Using GFN1-xTB in tblite 0.8.0, we calculate the minimum optical phonon frequency of 10 crystals of space group Cm that contain phosphorus one by one until one reaches 56 cm⁻¹ within 1 cm⁻¹.

The candidates and their known mean atomic masses are listed below.

\begin{tabular}{lr}
\hline
candidate & mean atomic mass (u) \\
\hline
AlGa3In2P6 & 54.3 \\
GaB3P2N2 & 24.0 \\
AlGa4As4P & 63.7 \\
Ga5InP6 & 54.1 \\
Al3Ga3As4P2 & 54.3 \\
Al2Ga5InP8 & 47.8 \\
Al4SbP3 & 40.3 \\
Al3AsP2 & 36.3 \\
Al2GaIn2P5 & 50.8 \\
In5AsP4 & 77.3 \\
\hline
\end{tabular}

Earlier results for crystals of space group Cm that contain phosphorus show that those with a higher mean atomic mass mostly have a lower minimum optical phonon frequency. This guides the choice.

1. Al3Ga3As4P2 comes first and gives 51 cm⁻¹.
2. This is too low, so next is a crystal with a lower mean atomic mass: Al2GaIn2P5, with 50.8 u. It gives 56 cm⁻¹.

That matches the target of 56 cm⁻¹, so this crystal is the one sought. The search ends after two runs.